I sought the strain along [0001] under uniaxial stress at which the minimum direct gap of PbTe (NiAs type) comes to 0.35 eV with a tolerance of 0.01 eV, running r2SCAN calculations in VASP at several settings. Calculations are available only at the following settings: -2, -1, 0, +1 and +2 %.

A first calculation at 0 % yields 0.48 eV. The result exceeds the target. To learn which way to proceed, I ran a second calculation at +2 %, with the result 0.61 eV. The straight line through the previous two results meets the target near -2.0 %. I chose -2 % as the closest setting and obtained 0.35 eV. That is close enough to 0.35 eV, and the search is complete.